The pressure at which ZrTiO4 (I4_1md) attains a given lattice parameter c

The pressure is sought at which ZrTiO4 (I4_1md) has a lattice parameter c of 6.2324 Å, within 0.0030 Å, using calculations with revTPSS in VASP 6.6.1. Runs could be performed at 0, 3, 6, 9 and 12 GPa and at no other settings.

Starting at 12 GPa, the result is 6.1861 Å. It is known that pressure usually shortens the lattice parameters. As the current value is too low, the next run uses 9 GPa and gives 6.2009 Å. Drawn through the last two runs, a straight line meets the target at about 2.6 GPa. The next run is at 3 GPa, the nearest setting, and gives 6.2324 Å. The result meets the target of 6.2324 Å within the tolerance, so the search stops here.